# Selecting from crystals that contain indium by minimum direct gap

Calculations with G0W0@PBE in VASP are used to search 12 crystals that contain indium. The target is a minimum direct gap of 0.57 eV, with a tolerance of 0.10 eV. One candidate is calculated at a time. The crystal structures had been relaxed beforehand with PBE.

The table gives the mean atomic mass of each candidate. These values are known in advance.

```
candidate	mean atomic mass (u)
Al3InO6 (R3)	29.2
AlGaInP3 (P3m1)	50.7
AlInP2 (R3m)	50.9
Al2InN3 (Immm)	35.1
NaInTe2 (I4/mcm)	98.3
InCuO2 (R-3m)	52.6
Ti2InNi2P (R3m)	59.8
AlGaIn2O6 (R3)	42.2
YAlIn2N4 (P3m1)	50.2
InAlSb2 (R3m)	96.3
InP2N3 (Cm)	36.5
ScInCu2O4 (P2/m)	43.9
```

For crystals that contain indium, earlier results indicate that the mean atomic mass and the minimum direct gap tend to move in opposite directions. This informs which candidate to try. We begin with AlGaInP3. The result is 1.71 eV. The value is too high. A higher mean atomic mass is called for, so InCuO2 comes next (52.6 u). The result is 1.64 eV. This is too high. The next candidate should have a higher mean atomic mass. We take Ti2InNi2P, with a mean atomic mass of 59.8 u. It gives 0.55 eV. With this result the target is met. The search ends here.